**Finding the biaxial strain in the (010) plane at which Ta3Mo5 (Pmmm) reaches a target strain normal to the plane**

For Ta3Mo5 (Pmmm), we look for the biaxial strain in the (010) plane that brings the strain normal to the plane to 1.561 %, allowing a deviation of 0.300 %, and we do so by running r2SCAN calculations in VASP 6.6.1. We should keep in mind that runs are possible only at -3, -1.5, +1.5 and +3 %.

We begin at +1.5 %, where the calculation yields -1.429 %. So far the result is too low. Physics tells us that a crystal that is stretched in a plane usually gets thinner across it, and following that hint we move to -3 %, where the value comes out at 3.150 %. Fitting a straight line to the last two points, we expect the target at about -1.4 %, so the next run is at -1.5 %, the nearest available setting. It yields 1.510 %. Since this is within the tolerance of the target, the search ends at this point.